For ZnS (P6_3mc), the shear strain between [1-100] and [11-20] was varied to bring the band gap to 1.978 eV, within 0.009 eV. Each run was a vdW-DF3-opt1 calculation in Quantum ESPRESSO. Runs were possible only at the settings 0, +2.25, +4.5 and +6.75 %, so the calculations were limited to these values.

I started at 0 %, which gave 2.035 eV. With the first result too high at the outermost setting, only one direction was left to search. I then ran +2.25 %, and it gave 1.983 eV. This result was close enough to the target of 1.978 eV, and the search was stopped after two runs.